The share of P replaced by S is sought at which the lattice parameter c of AlP (wurtzite) reaches 6.350 Å, within 0.002 Å. This is answered by calculations with PBE in SIESTA. The runs are limited to 0, 5.56, 12.5 and 25 %.

The starting point is 5.56 %. There, 6.355 Å is found. This result is too high. To find the direction, a second run is needed. At 12.5 %, it gives 6.350 Å. The target of 6.350 Å is therefore reached within the tolerance. The search stops here.